**Finding the biaxial strain in the (001) plane that gives BaSrTe2O6 (Pm) a chosen band gap**

The aim is to find the biaxial strain in the (001) plane at which the band gap of BaSrTe2O6 (Pm) reaches 2.440 eV, within 0.020 eV. Calculations with PBE in CP2K 2026.2 answer this. The geometries used here come from an earlier relaxation with LDA. Each calculation must use one of the settings 0, +1, +2 and +3 %. Settings outside this list are not available.

Starting at +2 %, the calculation returns 2.313 eV. This value is too low. A single run does not show which way to go, so a second run is made at +1 %. It gives 2.192 eV.

A linear estimate from the last two results points to about +3.0 %. The run at +3 %, the closest available setting, gives 2.443 eV. With this result, the target of 2.440 eV is met within the tolerance. The search is complete.

The runs described above are summarised below in chronological order.

| strain (%) | band gap (eV) |
|---|---|
| 2 | 2.313 |
| 1 | 2.192 |
| 3 | 2.443 |